Here we look for a crystal among 9 crystals of space group Amm2 that contain oxygen with a minimum direct gap of 2.75 eV, within 0.04 eV, calculating the minimum direct gap with PBE+U in SIESTA 5.4.2 candidate by candidate. All calculations start from structures that had already been relaxed with PBEsol. To guide the choice, the mean atomic mass is known for all candidates:

| candidate | mean atomic mass (u) |
|---|---|
| KHf2BiO6 | 70.11 |
| KScHf2O6 | 53.70 |
| BaCaTi2O6 | 36.91 |
| BaTi2PbO6 | 53.63 |
| BaTi2SnO6 | 44.78 |
| Sr2ZrTiO6 | 41.03 |
| KLaZr2O6 | 45.64 |
| KLaHf2O6 | 63.10 |
| BaSrZr2O6 | 50.34 |

As a guide, earlier results show that crystals of space group Amm2 that contain oxygen with a higher mean atomic mass mostly have a larger minimum direct gap. First up is BaTi2SnO6, with a result of 2.33 eV. Since the result is below the target, a crystal with a higher mean atomic mass comes next. KScHf2O6, at 53.70 u, gives 3.67 eV. A straight line through the last two results puts the target at a mean atomic mass of about 47.58 u. Of the candidates left, KLaZr2O6 comes nearest, at 45.64 u, and gives 3.49 eV. Here the search comes to an end. Going by the rule that guided it and the results in hand, the crystal being sought would have a mean atomic mass between 44.78 u and 45.64 u. None of the candidates still untried falls there. For reference, the closest result was 2.33 eV, obtained for BaTi2SnO6.